Search for a target electron affinity among films with (11-20) faces

Which of 11 films with (11-20) faces has an electron affinity of 4.46 eV, within 0.03 eV? To answer this, the electron affinity is computed with LDA, using GPAW, for one candidate at a time. The crystal structures were relaxed beforehand with a different method, PBEsol.

Earlier calculations give the band gap of each candidate, as listed in the following table.

```
candidate         crystal structure   film  band gap (eV)
Al2GaAs3(11-20)                P3m1  8.0 Å            1.1
HgCdSe2(11-20)                 P3m1  6.5 Å            1.3
CdZnS2(11-20)                   R3m  7.9 Å            1.9
In2SbAs(11-20)                  R3m  6.7 Å            0.2
InCuSe2(11-20)                  R3m  8.2 Å            0.3
GeSnTe2(11-20)                 C2/m  8.6 Å            0.4
B2CS(11-20)                     R3m  8.7 Å            0.6
Al2GaAs2P(11-20)               P3m1  4.0 Å            1.8
B4PN3(11-20)                   P3m1  4.0 Å            0.2
GeS(11-20)                      R3m  7.5 Å            0.9
Zn2SeS(11-20)                   R3m  3.9 Å            2.5
```

Among films with (11-20) faces, a larger band gap has mostly gone with a smaller electron affinity in earlier results, and the search makes use of this.

The first calculation is made for B4PN3(11-20) and yields 5.05 eV. Because the last result is too high, the search moves to a crystal with a larger band gap, namely HgCdSe2(11-20) (1.3 eV). The result is 4.54 eV. Since the result is above the target, a crystal with a larger band gap is chosen next. This is Al2GaAs2P(11-20), whose band gap is 1.8 eV, and its result is 3.98 eV. The interval from 1.3 eV to 1.8 eV is where, according to the results and the guiding rule, the band gap of the wanted crystal should lie. None of the candidates not yet computed falls inside it, and the search therefore ended without a result. Its closest approach was HgCdSe2(11-20), at 4.54 eV.